A band gap of 4.122 eV, to within 0.200 eV, is sought among 12 crystals that contain hafnium. One candidate at a time is calculated with LDA in VASP.

The formation energy of each candidate is known from earlier calculations and is listed in the following table.

| candidate | structure | formation energy (eV/atom) |
|---|---|---|
| CaHfNi2C2 | P-4m2 | −0.32 |
| CaHf2O5 | Cmcm | −3.83 |
| Hf2SiSnO8 | I-4m2 | −3.16 |
| ZrHfO4 | Pmmn | −3.93 |
| HfTiRu2N2 | P4mm | −0.18 |
| HfTiPb2O6 | P4/m | −2.78 |
| Mg2ZrHfO6 | P4/mmm | −2.91 |
| Sc2HfFe | P4/mmm | −0.07 |
| Hf4CN3 | Pm-3m | −1.96 |
| SrHfFe2O6 | P4/mmm | −2.41 |
| MgHfAl2O6 | R32 | −3.42 |
| CaHf2SnO6 | Amm2 | −3.29 |

Among crystals that contain hafnium, those with a higher formation energy have mostly been found to have a smaller band gap. The choice is guided accordingly. The first candidate is HfTiPb2O6, and its band gap comes out as 2.046 eV. Since the result is too low, a lower formation energy is required. The candidate ZrHfO4 (−3.93 eV/atom) gives 4.112 eV. ZrHfO4 meets the target with 4.112 eV, after two runs.